## The strain along [001] under uniaxial stress required for a set electronic permittivity in AlAs (zinc blende)

For AlAs (zinc blende), the electronic permittivity depends on the strain along [001] under uniaxial stress. Using PBE in VASP, we search for the strain along [001] under uniaxial stress that gives 9.58, within 0.01. Consider only 0, +1.5, +3 and +4.5 %, since runs at any other setting are not possible here.

The run at 0 % returns 9.53.

At the outermost setting the value is too low. The remaining candidates all lie on one side, and the next is +3 %. This run gives 9.66.

The line through the two most recent results meets the target at roughly +1.2 %. Rounded to an available setting, this is +1.5 %, giving 9.58.

Since this agrees with the target 9.58 within the tolerance, the search stops here.

All runs are tabulated below in the order performed.

```
strain (%)  electronic relative permittivity
0                                       9.53
3                                       9.66
1.5                                     9.58
```